The task is to find, among 11 crystals that contain nickel, one whose density is 7.749 g/cm³, within 0.100 g/cm³. I calculate candidates one by one with PBE in VASP 6.6.1. For each candidate, the mean atomic mass is already known. The table gives it.

| candidate | mean atomic mass (u) |
|---|---|
| Al4NiPtIrRu (Pmmm) | 82 |
| CoNi3N (R3m) | 50 |
| Ti2FeNiSn2 (P-4m2) | 75 |
| NdNi2Ge2 (I4/mmm) | 81 |
| AlNiIrRu (R3m) | 95 |
| ZrNiSn (P-62m) | 90 |
| Ni4CuAgSn2 (R-3m) | 80 |
| Fe2Co7Ni (P3m1) | 58 |
| Ba2MnNiO6 (P4/mmm) | 48 |
| NiPdRuSi6 (I4mm) | 48 |
| Hf3Ni2Si3 (Cmcm) | 92 |

I let earlier results for crystals that contain nickel guide the choice. In those, the density is mostly higher where the mean atomic mass is higher.

1. Ni4CuAgSn2 goes first, at 9.433 g/cm³.
2. The value is too high. Next is Fe2Co7Ni, with a lower mean atomic mass of 58 u, and it gives 8.787 g/cm³.
3. Too high, so I move to a lower mean atomic mass. Ba2MnNiO6 has 48 u and comes out at 6.428 g/cm³.
4. From the last two results, a straight line gives about 54 u for the mean atomic mass. I take CoNi3N (50 u), the nearest candidate left, and get 7.735 g/cm³.

This meets the target 7.749 g/cm³ within the tolerance, and the search ends with this crystal.